The target is an elastic constant C11 of 188.70 GPa, within 8.00 GPa. The candidates are 11 crystals of the CsCl type. One candidate at a time is calculated with CHGNet 0.3.0 in the chgnet package.

The table below lists one value per candidate. That value is the mean nearest-neighbour distance, taken from earlier calculations.

\begin{tabular}{lr}
\hline
candidate & mean nearest-neighbour distance (Å) \\
\hline
ZrZn & 2.889 \\
HfV & 2.852 \\
HfRu & 2.812 \\
YMg & 3.293 \\
VRu & 2.609 \\
VFe & 2.500 \\
NiSn & 2.775 \\
LiIn & 2.944 \\
AlRh & 2.603 \\
LiPb & 3.083 \\
YHg & 3.232 \\
\hline
\end{tabular}

This search draws on earlier results for crystals of the CsCl type. In those, the elastic constant C11 was mostly lower when the mean nearest-neighbour distance was larger. The next candidate is chosen accordingly.

1. The search starts with VRu. The result is 217.64 GPa.
2. The value is too high. The search moves to a larger mean nearest-neighbour distance. For HfRu, with 2.812 Å, the result is 230.82 GPa.
3. The step to HfRu went the wrong way. The rule of thumb does not always hold. The mean nearest-neighbour distance is one factor among others. Since the result is above the target, LiIn is chosen next for its larger mean nearest-neighbour distance of 2.944 Å. Its result is 14.75 GPa.
4. The last two results, joined by a straight line, suggest a mean nearest-neighbour distance of about 2.838 Å. Among those left, HfV (2.852 Å) is closest, and it gives 193.62 GPa.

This crystal is the one that was looked for.